## A screen of crystals of three elements for a target formation energy

The search covers 11 crystals of three elements. Its aim is a formation energy of -0.61 eV/atom, within 0.10 eV/atom. Each step is one calculation with MACE-MPA-0 in MACE 0.3.16. Earlier calculations give the mean nearest-neighbour distance of each candidate. The table lists these values.

| candidate | mean nearest-neighbour distance (Å) |
|---|---|
| Co3Ni2Ru (Pmmm) | 2.46 |
| Ti4Al3Si5 (Cm) | 2.56 |
| Li2ZrO3 (C2/c) | 2.11 |
| SiSnSe4 (I-4) | 2.35 |
| RbAg3O2 (P-3m1) | 2.34 |
| ZnCd2Te3 (P6_3mc) | 2.79 |
| LaScO3 (C2/c) | 2.16 |
| Al3InN4 (Cm) | 1.93 |
| Pb2SeS (P2_1/m) | 3.03 |
| Ti2As2O (Cmcm) | 2.09 |
| TaNb3C4 (C2/m) | 2.24 |

For crystals of three elements, the mean nearest-neighbour distance and the formation energy tend to rise together. A larger mean nearest-neighbour distance usually means a higher formation energy. The search uses this pattern.

For Ti4Al3Si5, the first candidate, the formation energy is -0.49 eV/atom. This is above the target. The next candidate should have a smaller mean nearest-neighbour distance. The choice is Co3Ni2Ru (2.46 Å), which gives 0.09 eV/atom. The calculation for Co3Ni2Ru did not bring the target closer. Clearly the mean nearest-neighbour distance does not decide alone. The search continues. To lower the result, we chose RbAg3O2, whose mean nearest-neighbour distance is smaller (2.34 Å). This gives -0.46 eV/atom. The value is too high. The search moves to a smaller mean nearest-neighbour distance. For TaNb3C4, with 2.24 Å, the result is -0.57 eV/atom. This crystal is the one that was looked for.